This entry records the search for the strain along the line at right angles to a shortest lattice vector under uniaxial stress at which the film height of HfPtTe2S2 (single layer) reaches 3.247 Å, within 0.007 Å. Each run is an optB86b-vdW calculation performed in VASP 6.6.1. Calculations are available only at the following settings: 0, +1, +2 and +3 %.

At 0 %, the initial calculation yields 3.338 Å.

At the extreme setting used first, the value was too high. This leaves only the settings on one side to be tried. The run at +1 % gives 3.298 Å.

Linear estimation from the two latest results suggests a setting of about +2.3 %. The nearest one available, +2 %, returns 3.249 Å.

This lies within the tolerance around the target of 3.247 Å, and the search ends after three runs.

The runs described above are listed below in the order in which they were carried out.

| strain (%) | height (Å) |
|---|---|
| 0 | 3.338 |
| 1 | 3.298 |
| 2 | 3.249 |